I search for the biaxial strain in the (100) plane that gives Cs2Pb2Br3Cl3 (Cm) a volume per atom of 36.260 Å³ (tolerance 0.050 Å³), calculating with PET-OMAD-S+D3(BJ) in UPET. Runs are possible at -1.6, -0.8, 0, +0.8 and +1.6 % only, so I have to work with those points.

Starting point: 0 %, giving 36.790 Å³.

Stretching a crystal usually gives it more volume. With the current value too high, that points me to -0.8 %, and the run there gives 36.531 Å³.

From a straight line through the last two runs the target should lie at about -1.64 %. At -1.6 %, the closest I can use, I get 36.260 Å³.

Done: -1.6 % gives 36.260 Å³, close enough to 36.260 Å³. Total: three runs.